Calculations with PBEsol in Quantum ESPRESSO are used to find a pressure for AlSb (zinc blende). At that setting, the volume per atom should equal 27.7 Å³ within 0.1 Å³. The choice of setting is limited. A run can be made at 0, 1.5, 3 and 4.5 GPa only.

The search starts at 0 GPa, which gives 29.1 Å³.
So far the result is too high. It is known that pressure lowers the volume per atom. The search therefore moves to 3 GPa. The value there is 27.7 Å³.
That value falls within the tolerance, and the search stops here.